# Density of KNi2Se2 (I4/mmm) as a function of pressure

Task: find the pressure at which KNi2Se2 (I4/mmm) has a density of 5.538 g/cm³, give or take 0.020 g/cm³. Each run uses r2SCAN in VASP. Calculations can be run at 0, 1.5, 3 and 4.5 GPa, and at no other setting.

The first run is at 0 GPa. It gives 5.231 g/cm³. The current value is too low. It is known that pressure raises the density. This points towards 1.5 GPa, which gives 5.399 g/cm³.

A linear estimate from the last two points puts the target near 2.7 GPa. We run at 3 GPa, the closest setting on offer, and get 5.549 g/cm³. The result falls within the tolerance. No further runs are needed.